# Which of the crystals that contain carbon has the wanted bulk modulus

The question is which of 10 crystals that contain carbon has a bulk modulus of 259.6 GPa, within 6.0 GPa. I calculated the bulk modulus with PET-OMAD-S in UPET, one candidate at a time.

Earlier calculations give the following volume per atom for the candidates:

```
candidate	structure	volume per atom (Å³)
Zr3HfC4	Pm-3m	12.606
Ta2WCN2	Amm2	11.250
Si2Ge2SnC	I-4m2	18.808
TaNbC2	P4/nmm	10.986
Si3GeC2	C222_1	13.233
Zr2HfC3	I4/mmm	12.569
Hf5CN4	R-3m	11.546
TaNb2V3C6	P-6	10.957
TaNb3C4	Pm-3m	11.004
HfTaC2	C2/m	11.504
```

Among crystals that contain carbon, the earlier data show volume per atom and bulk modulus mostly moving in opposite directions: a larger volume per atom usually means a lower bulk modulus. The choice of candidates follows that.

Starting with Ta2WCN2, the calculated bulk modulus is 314.1 GPa.

That's above the target. Next is Si3GeC2, whose volume per atom is larger at 13.233 Å³, and it gives 148.2 GPa.

The linear estimate from the last two results is a volume per atom of about 11.901 Å³. Hf5CN4 comes closest among those left, with 11.546 Å³, and gives 258.1 GPa.

Hf5CN4 meets the target with 258.1 GPa, against 259.6 GPa, after three runs.